In this section I look for the biaxial strain in the (100) plane that brings the minimum direct gap of NiPtO4 (C2/m) to 0.552 eV, within 0.004 eV, with calculations done in VASP 6.6.1 at the PBE+D3(BJ) level. Only the settings -3, -2, -1 and 0 % were available for the runs.

The search begins at 0 %, where the result is 0.469 eV. A value below the target was obtained in the first run, which used a setting at one end of the range. The search is therefore continued on the one remaining side, with -1 %. The result is 0.510 eV. The last two runs give a straight line that meets the target at roughly -2.0 %, and the run at the closest available setting, -2 %, gives 0.534 eV. Drawing a straight line through the last two results, the target would be reached at about -2.8 %. The closest setting available is -3 %, and it gives 0.553 eV. This is close enough to the target of 0.552 eV, so the search ended after four runs.